The mean nearest-neighbour distance of Al2AsP (P3m1) should come to 2.414 Å, within 0.001 Å. Runs with PBEsol in Quantum ESPRESSO search for the biaxial strain in the (0001) plane that gives it. We can run at 0, +1.2, +2.4 and +3.6 % only.

Starting at 0 % gives 2.394 Å. Stretching a crystal usually moves its atoms apart. With the current value too low, the next setting is +2.4 %, which yields 2.415 Å.

This meets the target of 2.414 Å within tolerance, and no further runs are needed. By interpolation between runs, the value 2.414 Å falls at about +2.29 %.